Search over biaxial strain in the (001) plane for a target volume per atom of ZrHfGe2O8 (I-4m2)

For ZrHfGe2O8 (I-4m2), the biaxial strain in the (001) plane is varied until the volume per atom comes to 11.777 Å³, within 0.030 Å³. The calculations use SevenNet-l3i5 in SevenNet. The available settings are -4.5, -3, -1.5 and 0 %, and runs at any other setting are not possible.

The search begins at -3 %, which gives 11.531 Å³. Because stretching a crystal usually gives it more volume, a value that is too low calls for a move toward -1.5 %. That run gives 11.764 Å³. This is within the tolerance, and the search ends after two runs.